### The maximum atomic spin moment of crystals of three elements: looking for a match

The task is to find, among 12 crystals of three elements, a crystal with a maximum atomic spin moment of 1.83 μB give or take 0.10 μB. We work through the candidates one by one, using PBEsol in VASP. From earlier calculations, we already know the volume per atom of each candidate. The table below lists these values.

```
candidate	structure	volume per atom (Å³)
BaMnO3	cubic perovskite	11.858
Fe3MoGe4	R3	13.146
YFeO3	cubic perovskite	10.323
NdNi2Si2	I4/mmm	15.099
EuPbS2	R-3m	25.072
Mn2Fe3Ni7	Fmmm	10.852
Mn3FeSi4	R3	11.035
Mg2MnSe3	Immm	19.762
TaAlCo6	P-6m2	11.350
MnCdTe2	P-3m1	25.187
Zn3Ni12Ge	Im-3m	10.942
MnFePt2	Pmmm	13.588
```

Earlier results for crystals of three elements show that those with a larger volume per atom mostly have a larger maximum atomic spin moment as well. We use this to guide the choice among the candidates. Our first calculation is for TaAlCo6, with a result of 1.00 μB. That is too low, so next we take a crystal with a larger volume per atom: MnFePt2, whose volume per atom is 13.588 Å³. It gives 3.39 μB. A straight line through the last two results puts the target at a volume per atom of about 12.127 Å³. Of the candidates left, BaMnO3 comes nearest (11.858 Å³), and it gives 2.69 μB. After three runs, we have to stop here. The results and the search rule point to a volume per atom somewhere from 11.350 Å³ to 11.858 Å³, and no candidate we have not yet tried lies in that window. The nearest we came was TaAlCo6's value of 1.00 μB.